Locating a target density for Mg2ScPO2 (I4/mmm) by scanning the pressure

We determine the pressure at which the density of Mg2ScPO2 (I4/mmm) reaches 3.550 g/cm³ within 0.020 g/cm³, using r2SCAN calculations in VASP. Runs are available at 0, 4, 8 and 16 GPa and at no intermediate values.

At 8 GPa, the initial calculation yields 3.390 g/cm³. Because pressure raises the density, a result that is too low points to 16 GPa as the next setting. This run gives 3.556 g/cm³. With 3.556 g/cm³ at 16 GPa, the target of 3.550 g/cm³ is reached in two runs.